The question was what biaxial strain in the (001) plane brings the mean nearest-neighbour distance of Hf2Ti2NbC5 (Imm2) to 2.229 Å, give or take 0.001 Å. I searched for the answer with PET-OMat-S in UPET. The settings available to me are -1, 0, +1 and +2 %, and nothing in between.

I started at +2 % and got 2.237 Å. The value so far was too high. Since stretching a crystal usually moves its atoms apart, I knew which side to go to, and the next run at 0 % gave 2.219 Å. Following a straight line through the last two results, I expected the target near +1.1 %. So I tried +1 %, the nearest setting, and got 2.229 Å. This is close enough to 2.229 Å, and the search ended with that run.